**Finding the strain along [100] under uniaxial stress that gives Si3Ge3Sn2 (Cm) a chosen uniaxial stress**

The task is to find the strain along [100] under uniaxial stress at which the uniaxial stress of Si3Ge3Sn2 (Cm) reaches -1.34 GPa, within 0.30 GPa. We answer this with PET-MAD-S 1.6 calculations in UPET. In this workflow the setting can take the values -2.4, -1.2, +1.2 and +2.4 % and nothing in between.

The first run, at +2.4 %, gives 2.57 GPa. So far the result is too high, and more stretching needs more tensile stress. The search therefore moves to +1.2 %, on the side that corrects this, and obtains 1.31 GPa.

Drawing a straight line through the last two results, we expect the target near -1.3 %. We run the closest available setting, -1.2 %, and get -1.33 GPa. With that, the target is reached within the tolerance and the workflow stops.